For V2O5 (I4/mmm), we searched for the pressure at which the lattice parameter a equals 4.989 Å to within 0.002 Å, using PET-OMat-S as implemented in UPET. Runs could be performed only at 0, 2.5, 5 and 10 GPa.

A first run at 0 GPa gives 5.020 Å. Our value is too high. We know that pressure usually shortens the lattice parameters, so the next setting to try is 2.5 GPa, and it yields 5.006 Å. A straight line through the last two runs reaches the target at about 5.5 GPa. The nearest available setting is 5 GPa, which gives 4.995 Å.

The value approached the target without reaching it, so the next run is further along, at 10 GPa. This yields 4.988 Å. This is within the tolerance, so the search is complete. Interpolation between the runs suggests that the value equals 4.989 Å at about 9.29 GPa.